Finding a crystal with a set band gap among crystals that contain potassium

Which of 11 crystals that contain potassium had a band gap of 4.643 eV, within 0.300 eV? We calculated one candidate after another with r2SCAN in GPAW. Values of formation energy for all candidates were already available from earlier calculations:

```
candidate,formation energy (eV/atom)
K2MgF4 (I4/mmm),-3.39
K2TiAg2Te4 (P4_2/mcm),-0.82
KNaMnCl6 (P312),-1.61
K3AuSi3Ge (Pmn2_1),-0.23
KLiMnCl6 (P312),-1.61
CsKAl2F8 (P-4m2),-3.49
KSrZrNbO6 (F-43m),-3.20
K4CdP2 (R-3m),-0.48
K2TeO3 (P-3),-1.67
KS (NiAs type),-0.50
CsKPtC2 (P2/c),-0.21
```

For crystals that contain potassium, a higher formation energy had mostly come with a smaller band gap in earlier results, so the search followed that trend.

For the first candidate, KLiMnCl6, the band gap came out as 1.748 eV.

Since the result was too low, we chose KSrZrNbO6, with a lower formation energy of -3.20 eV/atom. It gave 2.847 eV.

Too low: the next choice was CsKAl2F8, whose formation energy was lower at -3.49 eV/atom. The result was 7.546 eV.

The linear estimate pointed to a formation energy of about -3.31 eV/atom. Among the remaining candidates, K2MgF4 was nearest with -3.39 eV/atom, and it gave 7.510 eV.

The search ended without a match. Going by the results so far and the rule that guided the search, the wanted crystal should have had a formation energy between -3.39 eV/atom and -3.20 eV/atom, but none of the untried candidates fell in that range. The closest result was that of KSrZrNbO6, at 2.847 eV.